Target: a change in volume per atom of 2.28 %, within 0.10 %. The candidates are 9 point defects in crystals that contain sulfur. We run r2SCAN+D3(BJ) calculations in VASP, one crystal after another.

Earlier calculations cover the distance to the site's neighbours of each candidate. The values are collected in this table.

```
candidate  crystal structure                      defect  mean distance to neighbours (Å)
ZrHfS4                 P-3m1  Sb-doped, cell of 24 atoms                            2.934
HfSn2SeS5               P3m1  Te-doped, cell of 36 atoms                            2.839
TaMo3S8                P-6m2  Br-doped, cell of 36 atoms                            2.623
NbWS4                  P-6m2  Re-doped, cell of 24 atoms                            2.396
Hf3SeS5                 P3m1  Zr-doped, cell of 36 atoms                            2.612
Pt3Se5S                   Cm  Sb-doped, cell of 27 atoms                            2.648
W2TeSe2S                P3m1                     5.56% P                            2.381
TiMoSe2S2               P3m1                      25% As                            2.513
NbMoSe3S                P3m1                      25% Ta                            2.520
```

The choice is guided by earlier results for point defects in crystals that contain sulfur. They show that a larger distance to the site's neighbours mostly comes with a larger change in volume per atom.

Candidate 1 is Sb-doped Pt3Se5S. It gives -1.07 %.

This is too low. So we pick a crystal with a larger distance to the site's neighbours: Sb-doped ZrHfS4, at 2.934 Å. It gives 2.21 %.

This crystal matches the target within the tolerance. The search is done.